# Finding the biaxial strain in the (100) plane that gives In3Au2PdSn6 (Cm) the wanted volume per atom

Let's find which biaxial strain in the (100) plane brings the volume per atom of In3Au2PdSn6 (Cm) to 24.63 Å³, within 0.02 Å³. The calculations use PBEsol in the unnamed plane-wave code. The set of possible runs is limited to -1.5, -0.75, 0, +0.75 and +1.5 %.

We start at 0 % and get 24.87 Å³. The current value is too high. It is known that stretching a crystal usually gives it more volume. Following that, the next setting is −1.5 %, with a result of 24.64 Å³. So the result falls within the tolerance, and the search is finished after two runs.